Thickness of a film with (110) faces as a route to a target electron affinity in AlP (zinc blende)

At which thickness of a film with (110) faces does the electron affinity of AlP (zinc blende) reach 4.617 eV, within 0.010 eV? Calculations with PBEsol in Quantum ESPRESSO answer this. Runs could be performed at 3.9, 7.7, 11.6 and 15.5 Å and at no other settings.

The search begins at 3.9 Å, which gives 3.860 eV. With the first run placed at the extreme end of the range and its result too low, the search could only move in one direction. 11.6 Å was therefore tried next, giving 4.593 eV. Further along, at 15.5 Å, the value becomes 4.623 eV, the previous step having been too short. The result falls within the tolerance, which concluded the search.